### Finding the biaxial strain in the (11-20) plane that gives InP (wurtzite) the right band gap

Calculations with WC in FLEUR are used to track down the biaxial strain in the (11-20) plane at which the band gap of InP (wurtzite) comes to 0.703 eV, allowing a margin of 0.006 eV. All values refer to crystal structures that were relaxed beforehand with PBEsol. Runs are available at -3, -2, -1 and 0 % and at no other settings.

At 0 %, the opening run comes out at 0.613 eV. The search began at the edge of the range, where the result turned out too low. That narrowed the options to settings on one side only, and the following run, with -1 %, gives 0.660 eV.

Fitting a straight line to the last two points puts the target near -1.9 %. At -2 %, the nearest setting available, the result is 0.700 eV. This result is close enough to the target of 0.703 eV, and the search stops.